We look for the shear strain between [001] and [110] at which the band gap of Ca4Bi2O (I4/mmm) reaches 0.876 eV, within 0.009 eV, using revTPSS in VASP. Geometries were relaxed with HSE06 before the runs reported here. We can run at 0, +2.25, +4.5 and +6.75 % only.

Starting at +6.75 %, the calculation yields 0.690 eV. Because the first run already sat at one end of the range and came out too low, the search can only move to one side. With +4.5 %, the result is 0.764 eV. That moved toward the target without reaching it. Further on, +2.25 % gives 0.829 eV. Drawing a straight line through the last two points puts the target near +0.6 %. We run the closest available setting, 0 %, and get 0.872 eV. This lies within the tolerance of the target, so the search ends after four runs.